The task is to find the strain along [0001] under uniaxial stress at which In5Sb4P (R3m) has a volume per atom of 32.52 Å³, within 0.02 Å³, using PET-OMAD-S calculations in UPET 0.3.1. The search is confined to -2.25, -1.5, -0.75 and 0 %, as these are the only settings at which runs can be made.

To begin with, a calculation at 0 % yields 32.64 Å³.

It is well established that stretching a crystal usually gives it more volume. Given that the current value is too high, -0.75 % is the natural next choice, and it yields 32.52 Å³. That is within the tolerance, so the search ends after two runs.